Screening crystals of space group Cmmm for a target Debye temperature

This search looks for a Debye temperature of 433.81 K, within 20.00 K, among 13 crystals of space group Cmmm. Each candidate is calculated in turn, using PBE in VASP.

Each candidate's mean atomic mass is already known. It is listed below.

\begin{tabular}{lr}
\hline
candidate & mean atomic mass (u) \\
\hline
IrWO4 & 73.34 \\
Hf4CN & 123.33 \\
V4CN3 & 32.23 \\
HfW & 181.17 \\
TaAl & 103.97 \\
SnTeO4 & 51.72 \\
ZrSiO4 & 30.55 \\
Sc5InN6 & 35.30 \\
Al4RuMo & 50.82 \\
Nb4CN3 & 53.21 \\
LiTa2AgO6 & 57.27 \\
RhIrO4 & 59.85 \\
MnSnO4 & 39.61 \\
\hline
\end{tabular}

Earlier results for crystals of space group Cmmm show that those with a higher mean atomic mass mostly have a lower Debye temperature. This guides the choice.

1. Candidate 1 is HfW, with a result of 243.42 K.
2. The result is below the target. Next is Hf4CN, whose mean atomic mass is lower, at 123.33 u. It gives 370.69 K.
3. A straight line through the last two results points to a mean atomic mass of about 94.64 u. So TaAl, with 103.97 u, is next. This gives 326.34 K.
4. The result for TaAl does not follow the rule of thumb. So mean atomic mass does not explain everything. The search continues. We were below the target. Following the rule of thumb, we tried RhIrO4, whose mean atomic mass of 59.85 u is lower. The result was 497.10 K.
5. The last two results give a linear estimate: a mean atomic mass of about 76.20 u. Of the candidates left, IrWO4 is closest, at 73.34 u. It gives 436.58 K.

This is the one that was looked for. The search stops after five runs.